The aim of this search is to find the strain along [0001] under uniaxial stress at which the band gap of CdS (wurtzite) reaches 1.546 eV, within 0.006 eV. Each setting is checked by a calculation with r2SCAN in VASP. Runs are possible only at the following settings: 0, +1, +2 and +3 %.

Starting at 0 %, the workflow obtains 1.619 eV.
With the starting setting at the edge of what is available and its result above the target, the search can only proceed in one direction. It moves to +2 %, where the calculation returns 1.544 eV.
This meets the target within the allowed tolerance, and the search ends with two runs in total.